Finding the biaxial strain in the (001) plane that gives SrSnO3 (I4/mcm) a wanted mean nearest-neighbour distance

The task: find the biaxial strain in the (001) plane at which SrSnO3 (I4/mcm) has a mean nearest-neighbour distance of 2.20 Å, to within 0.01 Å. Each run is a rigid-ion Morse calculation in LAMMPS 22 Jul 2025. Only the settings -3, -1.5, 0, +1.5 and +3 % are available for runs.

We start at 0 % and get 2.17 Å. So far the result is too low. We know that stretching a crystal usually moves its atoms apart, so we move to +3 % and get 2.20 Å. The result is within the tolerance, so no more runs are needed. The search took two runs.